At what biaxial strain in the (11-20) plane is the density of MgAl2C2 (P-3m1) equal to 3.057 g/cm³, within 0.008 g/cm³? We answer with PBEsol runs in VASP. We may compute the crystal at -1.6, -0.8, 0, +0.8 and +1.6 % and at no other setting.

Start at 0 %: the result is 2.983 g/cm³. The value is too low. We know that stretching a crystal usually lowers its density, so -0.8 % is the setting to try, and it yields 3.021 g/cm³. A linear estimate gives about -1.56 %. The nearest setting that can be run is -1.6 %. It gives 3.059 g/cm³. This is within the tolerance, and the search stops here, after three runs.